At which share of S replaced by Se does the mean nearest-neighbour distance of VReS4 (single layer) reach 2.43 Å, within 0.01 Å? Calculations with PET-OMat-S in UPET 0.3.1 answer this. We can run at 0, 25, 50, 75 and 100 %. No other settings are possible.

The search begins with a run at 100 %, which gives 2.50 Å. The first run at an extreme setting gave a value that was too high. This leaves settings on one side only. We therefore try 75 %. The result is 2.43 Å. The result lies within the tolerance. No further runs are needed.